In this exercise, the band gap of 11 crystals of two elements is calculated one at a time with rSCAN in VASP until one comes within 0.040 eV of 0.443 eV. The following table gives the mean atomic mass, which is known in advance for all candidates:

```
candidate  structure  mean atomic mass (u)
Ag3Pt           P2/m                129.67
InO           I4/mmm                 65.41
SiC             Iba2                 20.05
NiSb       NiAs type                 90.23
GaAs       rock salt                 72.32
Al2Ru           Fddd                 51.68
NiW           P4/mmm                121.27
Ag2O           Pn-3m                 77.25
BaCl2       fluorite                 69.41
InSi        wurtzite                 71.45
SiSn        wurtzite                 73.40
```

The choice is guided by earlier results for crystals of two elements, where a smaller band gap is mostly found together with a higher mean atomic mass.

We start with NiW. Its band gap comes out as 0.000 eV. Too low. A lower mean atomic mass is needed, so NiSb (90.23 u) is next, giving 0.000 eV. Since the result is too low, we pick a crystal with a lower mean atomic mass, namely SiSn (73.40 u), and get 0.428 eV. So SiSn is the answer, with 0.428 eV, found after three runs.